**Biaxial strain in the (110) plane needed for a target mean nearest-neighbour distance in Ge (Ia-3)**

At which biaxial strain in the (110) plane does Ge (Ia-3) have a mean nearest-neighbour distance of 2.503 Å, within 0.001 Å? To be answered by PBE calculations in CP2K. Runs are available only at -1.5, 0, +1.5 and +3 %.

Start at 0 %. Result: 2.485 Å. Value so far is too low. Since stretching a crystal usually moves its atoms apart, the next setting is +1.5 %, which gives 2.493 Å. From a linear fit to the last two runs, target near +3.4 %. Closest setting +3 % gives 2.503 Å. That meets the tolerance. No further runs needed.

Summary of all runs above, oldest first:

```
strain (%)  mean nearest-neighbour distance (Å)
0                                         2.485
1.5                                       2.493
3                                         2.503
```